We have been determining, by calculation with PBEsol in VASP, which biaxial strain in the (100) plane gives GaInSbAs (Pmm2) a volume per atom of 27.78 Å³ to within 0.06 Å³. Only the settings -1.6, -0.8, 0, +0.8 and +1.6 % were available for runs, and no values between them have been computed.

The first run, at 0 %, gave 28.39 Å³.

Since stretching a crystal usually gives it more volume, and the value found so far was too high, the search shifted to -1.6 %, where the result was 27.82 Å³. Since this is within the tolerance, the search was complete.